Question: at which biaxial strain in the (001) plane does the density of Sr2TiNbO6 (P4/mmm) reach 5.603 g/cm³, within 0.008 g/cm³? I answer it with PBEsol calculations in SIESTA. Runs are possible at -1, -0.5, 0, +0.5 and +1 % only, so I have to work with those points.

First run at 0 %: 5.517 g/cm³. The value so far is too low. Since stretching a crystal usually lowers its density, I moved to −0.5 %, which gives 5.559 g/cm³. A straight line through the last two runs reaches the target at about −1.02 %. The nearest available setting is −1 %, which gives 5.601 g/cm³. The result matches the target of 5.603 g/cm³ closely enough, so I end the search.

For reference, here are all the runs, in the order I ran them.

| strain (%) | density (g/cm³) |
|---|---|
| 0 | 5.517 |
| −0.5 | 5.559 |
| −1 | 5.601 |